Which of 17 crystals that contain zirconium has a mean nearest-neighbour distance of 2.2983 Å, within 0.0300 Å? We calculate the mean nearest-neighbour distance with MACE-MPA-0 in MACE 0.3.16, one candidate at a time. Each candidate comes with a known mean atomic mass, listed here.

```
candidate,mean atomic mass (u)
ZrNbN2 (P-6m2),53.04
Zr4CN3 (Cmmm),52.37
Zr3Hf3O2 (P321),105.14
ZrHfNb2Si4 (Pmm2),70.98
Zr2SiSnO8 (Amm2),38.10
Zr3Ti4MoSi8 (Pmm2),49.11
ZrHf2Se6 (Immm),102.45
La4ZrHf3O14 (R-3m),63.92
ZrTiSe4 (P-4m2),75.83
ZrSi4GeSn2O16 (Fmmm),32.07
ZrCu2P2 (P-3m1),56.05
ZrTiPd2Sn2 (P-4m2),98.23
Zr4Ti3N7 (C2/m),43.32
ZrV2N3 (C2/m),39.19
ZrPb2O6 (P-3m1),66.85
Sr2ZrSnO6 (I4/m),48.12
ZrHf3O8 (P1),62.89
```

For crystals that contain zirconium, previous results indicate that mean atomic mass and mean nearest-neighbour distance mostly rise together, so that a higher mean atomic mass points to a larger mean nearest-neighbour distance. This serves as a guide in the search.

The first candidate is ZrTiPd2Sn2, and its mean nearest-neighbour distance comes out as 2.7161 Å.

Too high a value calls for a lower mean atomic mass. With 62.89 u, ZrHf3O8 fits, and its calculation yields 2.0817 Å.

Drawing a straight line through the two latest results, we expect the target at a mean atomic mass of roughly 74.96 u. ZrTiSe4, with 75.83 u, lies nearest among the rest. It yields 2.6358 Å.

The last two results, joined by a straight line, point to a mean atomic mass of about 67.95 u. Of the candidates left, ZrPb2O6 (66.85 u) comes closest, and its calculation returns 2.2722 Å.

The result meets the target of 2.2983 Å, so this crystal is the one sought.